# Which of the crystals that contain platinum has the wanted maximum zone-centre phonon frequency without LO shift

Our goal is a maximum zone-centre phonon frequency without LO shift of 309.67 cm⁻¹, within 7.00 cm⁻¹, among 11 crystals that contain platinum. We run HSE06 in the unnamed plane-wave code on one candidate at a time. We already know the mean atomic mass of all candidates. Here it is:

```
candidate	mean atomic mass (u)
Pt2WMo (P4/mmm)	167.5
Zr4PdPt3Ge4 (P-43m)	112.3
PtRu (P4/nmm)	148.1
NbPt2 (I4/mmm)	161.0
Al3Pt2 (P-3m1)	94.2
Ag3Pt (I4/mmm)	129.7
PtSi2 (fluorite)	83.8
Fe3Pt (Cu3Au type)	90.7
PtRh2 (Immm)	133.6
CoPtSi (half-Heusler)	94.0
MnCoPtGe (F-43m)	95.4
```

Among crystals that contain platinum, a higher mean atomic mass mostly goes with a lower maximum zone-centre phonon frequency without LO shift, according to earlier results. That helps us decide which candidate to try.

1. We start with Fe3Pt, which gives 253.92 cm⁻¹.
2. That is too low, so we move to a crystal with a lower mean atomic mass: PtSi2, at 83.8 u. It gives 312.92 cm⁻¹.

That matches the target within the tolerance, and the search ends with this crystal.